# Searching crystals of space group Amm2 that contain carbon for a given formation energy

Our target is a formation energy of -0.110 eV/atom, within 0.010 eV/atom, among 8 crystals of space group Amm2 that contain carbon. The formation energy is calculated one crystal at a time with PBEsol in ABINIT.

Here are the candidates with their known mean atomic mass:

| candidate | mean atomic mass (u) |
|---|---|
| Si3GeC4 | 26 |
| Si3SnC4 | 31 |
| Si2Ge3Sn2C | 65 |
| Hf2Si2Ge3C | 80 |
| Si3PbC4 | 42 |
| Si2Ge3Pb2C | 88 |
| Nb2Si2Ge3C | 59 |
| Si15C | 27 |

Earlier results for crystals of space group Amm2 that contain carbon show that those with a higher mean atomic mass mostly have a higher formation energy. We use this to guide the choice.

Our first calculation, for Hf2Si2Ge3C, gives 0.199 eV/atom. Too high, so we move to a lower mean atomic mass and try Si3PbC4 (42 u), which gives 0.334 eV/atom. This goes against the rule of thumb: Si3PbC4 takes us further from the target. The mean atomic mass is only part of the story, so we keep looking. Since the result is above the target, we pick Si3GeC4, with a lower mean atomic mass of 26 u. Result: -0.110 eV/atom. Close enough to -0.110 eV/atom. This crystal is the one we were after.